# Which biaxial strain in the (001) plane gives Ca6GeSnO2 (P4/mmm) the wanted volume per atom

LDA calculations in CP2K 2026.2 are used to find the biaxial strain in the (001) plane that gives Ca6GeSnO2 (P4/mmm) a volume per atom of 20.943 Å³. A result within 0.060 Å³ counts as a match. Only -1.2, 0, +1.2 and +2.4 % can be used as settings.

At 0 %, the first result is 20.590 Å³. A value that is too low calls for a change of setting. It is known that stretching a crystal usually gives it more volume. This points to +1.2 %. With +1.2 %, the value is 20.980 Å³. The search ends here, after two runs. The result is within the tolerance. Interpolation between the runs puts an exact value of 20.943 Å³ at about +1.09 %.